Search for the biaxial strain in the (001) plane at which TaWMo2P4 (Pmm2) reaches a set in-plane stress

At which biaxial strain in the (001) plane does the in-plane stress of TaWMo2P4 (Pmm2) come to -7.5 GPa, within 0.7 GPa? I settle this with PET-OMat-S calculations in UPET. The protocol allows runs at -1.6, -0.8, +0.8 and +1.6 % and at no other settings.

The first run, at +1.6 %, gives 6.5 GPa. The last run left the value too high. Given that more stretching needs more tensile stress, the next setting should be -0.8 %. With it I get -3.6 GPa.

Drawing a straight line through the last two runs puts the target at roughly -1.73 %. I take -1.6 %, the nearest available, and get -7.5 GPa. This is within the tolerance, so I stop here.